The question here is which pressure gives Zn2SeS (R3m) a volume per atom of 20.192 Å³, within 0.040 Å³. It is answered by a series of PBEsol calculations in GPAW. Calculations are available only at the settings 0, 1, 2 and 3 GPa.

The initial run is made at 0 GPa and gives 20.719 Å³. It is established that pressure lowers the volume per atom. Since the value so far is too high, the search moved to 1 GPa, where the calculation gave 20.447 Å³. A straight line fitted to the previous two runs crosses the target at about 1.9 GPa. The next calculation uses the closest available setting, 2 GPa, and yields 20.186 Å³. This is close enough to the target of 20.192 Å³, and the search stops.